# Tuning the volume per atom of Ga3In5Te3Se5 (Cm) by varying the strain along [010] under uniaxial stress

This section finds the strain along [010] under uniaxial stress that gives Ga3In5Te3Se5 (Cm) a volume per atom of 29.33 Å³, within 0.02 Å³. All runs used PBE+D3(BJ) as implemented in VASP. Only -3, -2, -1 and 0 % are available as settings for the runs.

The run at 0 % gives 29.63 Å³.

It is known that stretching a crystal usually gives it more volume. The result so far was too high, so the next setting was -2 %. This gave 29.33 Å³. This meets the target within the tolerance. The search required two runs.